This memo records a search for the share of Te replaced by Se at which InSbTe3 (single layer) reaches a lattice parameter a of 4.03 Å, give or take 0.02 Å. All runs use LDA in CP2K. My runs are limited to 0, 33.3, 50, 83.3 and 100 %.

Starting point: 50 %, with a result of 4.08 Å. The result lies above the target. To see which way the value moves, I made a second run at 33.3 %. It comes out at 4.18 Å. Moving that way took the result further from the target. At 83.3 %, on the other side, I get 4.00 Å. The search ends without a match. Between the neighbouring settings 50 % and 83.3 % the result crosses 4.03 Å, but neither run is within tolerance. I record 83.3 % as the closest, with 4.00 Å, and estimate by straight-line interpolation that 4.03 Å would be reached at about 71 %.